The question was at which biaxial strain in the (001) plane the density of Au2Pb (cubic Laves) reached 16.337 g/cm³, within 0.008 g/cm³. We answered it with LDA calculations in SIESTA 5.4.2. We could run the calculations at -1.5, -1, -0.5 and 0 % and at no other settings.

First we tried 0 %. That gave 16.183 g/cm³. The current value was too low. The next step followed from the fact that stretching a crystal usually lowers its density. We chose -1 %. It gave 16.316 g/cm³.

We had moved the right way, though not enough. A run at -1.5 % gave 16.342 g/cm³. The target was 16.337 g/cm³, and this result fell within the tolerance. The search ended. The runs, interpolated, put exactly 16.337 g/cm³ at about -1.404 %.